PET-OMAD-S calculations with UPET locate the biaxial strain in the (001) plane giving Si3GeC2 (I-4m2) a mean nearest-neighbour distance of 1.960 Å (tolerance 0.002 Å). Calculations are available only at -4.5, -3, -1.5 and 0 %.

Starting at 0 % gives 1.993 Å. With the value too high, the next step follows from physics: stretching a crystal usually moves its atoms apart. Hence -3 %, giving 1.969 Å. Linear estimation puts the target at about -4.1 %. The nearest setting available is -4.5 %, giving 1.959 Å. This meets the target of 1.960 Å within tolerance, ending the search after three runs.

All runs described above are listed below in the order performed.

\begin{tabular}{lr}
\hline
strain (\%) & mean nearest-neighbour distance (Å) \\
\hline
0 & 1.993 \\
-3 & 1.969 \\
-4.5 & 1.959 \\
\hline
\end{tabular}